## Identifying one of the crystals that contain cobalt with a specified density

Target for this search: a density of 10.2 g/cm³, within 0.3 g/cm³, among 17 crystals that contain cobalt. The candidates are calculated one by one with r2SCAN in the unnamed code.

For all candidates, the mean atomic mass is available in advance. The values are as follows.

| candidate | structure | mean atomic mass (u) |
|---|---|---|
| TaAlCoIr | P4mm | 114.77 |
| Hf2Co | I4/mcm | 138.64 |
| Nb2CoNi2Si4 | P3m1 | 52.72 |
| VCo6Ge6 | P6/mmm | 64.64 |
| CoNiIrRuSi8 | Pmm2 | 52.97 |
| NbCo4Mo | C2/m | 70.76 |
| Ti2CoNiO6 | R3 | 30.94 |
| Fe4CoNi2Pt | P4/mmm | 74.35 |
| GaCoCuAs | Pmn2_1 | 66.78 |
| Co2Ni2Si7Sn | Fmm2 | 45.88 |
| Nb3Co6AgW3 | Cm | 99.36 |
| CoNi3Si4 | R3 | 43.42 |
| Al5Co | P2/m | 32.31 |
| Sc4Co7Ge6 | Im-3m | 60.48 |
| CoP2 | P2_1/c | 40.29 |
| ScCoO3 | R-3c | 30.38 |
| Al4CoPt3 | R3 | 94.01 |

The choice is guided by a trend seen in earlier results for crystals that contain cobalt: where the mean atomic mass is higher, the density is mostly higher as well. For NbCo4Mo, the first candidate, the calculation gave 9.2 g/cm³. The value lies below the target. The next calculation was for Fe4CoNi2Pt, which has a higher mean atomic mass (74.35 u), and the result was 10.3 g/cm³. The result matches the target of 10.2 g/cm³, so this is the crystal that was looked for. The search took two runs.